# Looking through crystals that contain sulfur for the required longitudinal speed of sound

The task is to find, among 13 crystals that contain sulfur, a crystal whose longitudinal speed of sound is 4.315 km/s to within 0.100 km/s. Each candidate is calculated separately using MACE 0.3.16 with MACE-MPA-0. Here are the known values of the mean nearest-neighbour distance for the candidates, taken from earlier calculations.

```
candidate,structure,mean nearest-neighbour distance (Å)
Rb3KSeS4,R3m,2.80
Hg3TeSeS,P3m1,2.70
GeS2,I-42d,2.25
In2SeS,Pmn2_1,2.59
Mg2CdHgTe3S,Pmm2,2.69
CsCrS2,R-3m,2.69
ZrSnS4,Imma,2.58
Ca4ZrHf3S12,Pm,2.58
CaIrSO2,P4/mmm,2.22
Zn4SeS3,P-43m,2.38
BaMgSO,Cmcm,2.34
TlCuS2,P-4m2,2.40
Al2CS,I-42d,2.06
```

Among crystals that contain sulfur, earlier results show that a larger mean nearest-neighbour distance mostly goes with a lower longitudinal speed of sound. I let this guide which candidate to try.

First I calculated Mg2CdHgTe3S, and the longitudinal speed of sound is 3.366 km/s.

Since the result is too low, I moved to ZrSnS4, whose mean nearest-neighbour distance is smaller at 2.58 Å. The result is 4.258 km/s.

This crystal is the one that matches the target of 4.315 km/s, so the search is complete.